Exercise: which of 14 crystals that contain mercury has an effective hole mass of 0.437 mₑ, within 0.010 mₑ? The effective hole mass is calculated one candidate at a time with PBE in GPAW 26.7.0. The crystal structures were relaxed beforehand with PBEsol.

From earlier calculations, the candidates have the following band gap:

```
candidate           band gap (eV)
ZnCd3HgS5 (Cm)                0.8
ZnHgS2 (Pmn2_1)               0.6
MgZnHgTe3 (C222)              0.8
ZnCd3HgSe5 (Cm)               0.3
MgZnHg2Te4 (Pmm2)             0.4
HgPb3SeS3 (Pm)                0.3
MgZnHgTe3 (C222_1)            0.9
ZnCdHg2S4 (Pm)                0.4
Mg5HgTeSe4S (Cm)              1.5
Mg2ZnHgTe4 (Cm)               1.0
BeHgS2 (P-4m2)                1.2
BeHg3S4 (P-43m)               0.5
CdHgSnSe2S2 (C2)              0.9
Cd4HgTe5 (Imm2)               0.4
```

In earlier results for crystals that contain mercury, crystals with a larger band gap mostly have a larger effective hole mass. This rule, which applies to crystals that contain mercury, directs the search.

A first calculation, for Mg2ZnHgTe4, yields an effective hole mass of 0.277 mₑ. This is too low, so a crystal with a larger band gap is tried next: BeHgS2, whose band gap is 1.2 eV. It gives 0.316 mₑ. The result falls short of the target. We therefore choose Mg5HgTeSe4S, whose band gap is larger (1.5 eV), and obtain 0.434 mₑ. The result meets the target of 0.437 mₑ, so this is the crystal that was looked for.